# Finding the pressure at which Al2O3 (R-3c) reaches a set mean nearest-neighbour distance

This search looks for the pressure at which the mean nearest-neighbour distance of Al2O3 (R-3c) equals 1.8348 Å within 0.0020 Å. Each run is a vdW-DF-C09 calculation in SIESTA. The workflow only runs at a fixed set of settings, so I can choose among 0, 5, 10, 15 and 20 GPa and no other values.

The first run, at 5 GPa, gives 1.8570 Å. At this point the result was too high. It is known that pressure usually brings the atoms closer together, so the next run used 10 GPa and gave 1.8448 Å. The straight line through the last two results crosses the target at about 14.1 GPa. At the nearest setting, 15 GPa, I get 1.8338 Å. The search is complete after three runs, as the result falls within the tolerance.